**Finding the strain along [010] under uniaxial stress that gives Co2NiPtSi4 (Pm) a target density**

Calculations with PBEsol in VASP are used to find at which strain along [010] under uniaxial stress the density of Co2NiPtSi4 (Pm) comes to 8.05 g/cm³, within 0.01 g/cm³. Calculations can be done at -2.4, -1.2, 0, +1.2 and +2.4 % only.

We start at 0 %. The result is 8.11 g/cm³. The last result is too high, and stretching a crystal usually lowers its density. The next setting is +1.2 %. It yields 8.08 g/cm³. A linear estimate from the last two runs puts the target near +2.4 %. We run at +2.4 %, the closest setting, and get 8.05 g/cm³. The target is met within the tolerance, and the search is complete.